**Finding a crystal with a chosen band gap among crystals of space group R3m**

Our question: which of 10 crystals of space group R3m has a band gap of 1.283 eV, within 0.100 eV? We calculate the band gap for one candidate at a time, with HSE06 in VASP. Keep in mind where the structures come from. They were relaxed earlier with r2SCAN.

The mean atomic mass needs no new calculation. Here are the known values for all candidates.

| candidate | mean atomic mass (u) |
|---|---|
| Ga4InSb5 | 100.3 |
| SrAsH | 54.5 |
| AlGa2In2As5 | 77.1 |
| Hg5TeSeS3 | 130.6 |
| Al4InSb4N | 72.4 |
| AlCuSe2 | 62.1 |
| Bi7Sb | 198.1 |
| HfSiC2 | 57.6 |
| KNbO3 | 36.0 |
| CsKNb2O6 | 45.4 |

We can use a trend seen in crystals of space group R3m. Those with a higher mean atomic mass mostly have a smaller band gap. We start with Bi7Sb. The result is 0.000 eV. To bring the value up, the next candidate has a lower mean atomic mass: Hg5TeSeS3 (130.6 u). The result is 0.000 eV. Since the value is too low, a crystal with a lower mean atomic mass is chosen next. This is Ga4InSb5, with 100.3 u, and it gives 0.486 eV. A linear estimate from the last two results points to a mean atomic mass near 50.6 u. The closest remaining candidate is SrAsH, with 54.5 u. Its result is 1.344 eV. This crystal meets the target, 1.283 eV, and we stop after four runs.